At what strain along [001] under uniaxial stress does the density of TiN (rock salt) come to 5.30 g/cm³, within 0.01 g/cm³? To find out, calculations were run with MEAM in LAMMPS 22 Jul 2025. Calculations are available only at the settings 0, +1.2, +2.4 and +3.6 %.

The search begins at 0 %, where the result is 5.40 g/cm³. The value so far is too high. Since stretching a crystal usually lowers its density, the next run used +1.2 %, which gave 5.35 g/cm³. A straight line through the last two runs reaches the target at about +2.4 %. The nearest available setting is +2.4 %, which gives 5.30 g/cm³. Since this value is within the tolerance of the target value, no further runs are needed.